We seek, among 12 crystals of space group I4/mmm, a crystal with a transverse speed of sound of 4.21 km/s. A deviation of 0.10 km/s is accepted. Each candidate is calculated separately with PBEsol, using the unnamed code. Each candidate's mean nearest-neighbour distance is available from earlier calculations. These values appear in the table that follows.

| candidate | mean nearest-neighbour distance (Å) |
|---|---|
| YSc2AlN4 | 2.14 |
| SrCaSb | 3.31 |
| Sc2AlC2 | 2.07 |
| BaCu2S2 | 2.53 |
| Ti2MoN3 | 2.10 |
| InCuAu2 | 2.83 |
| NiAgRh2 | 2.65 |
| V3Pd2 | 2.55 |
| ThPd2Ge2 | 2.63 |
| Ta8Au | 2.82 |
| CrRe2MoO12 | 1.83 |
| Zr2HfN3 | 2.25 |

Among crystals of space group I4/mmm, a larger mean nearest-neighbour distance mostly goes with a lower transverse speed of sound. We use this to guide the search. A first calculation, for InCuAu2, gives a transverse speed of sound of 1.16 km/s. Too low. We move to a smaller mean nearest-neighbour distance and select CrRe2MoO12, with 1.83 Å. There the value is 4.50 km/s. The last two results define a straight line. It reaches the target at a mean nearest-neighbour distance of about 1.92 Å. Among those left, Sc2AlC2 is closest, at 2.07 Å, and gives 5.25 km/s. This result for Sc2AlC2 runs against the rule of thumb. Other factors besides the mean nearest-neighbour distance play a part. The search proceeds. Because the result is too high, Zr2HfN3 is calculated next, as its mean nearest-neighbour distance of 2.25 Å is larger. It gives 4.14 km/s. This crystal meets the requirement, and the search ends.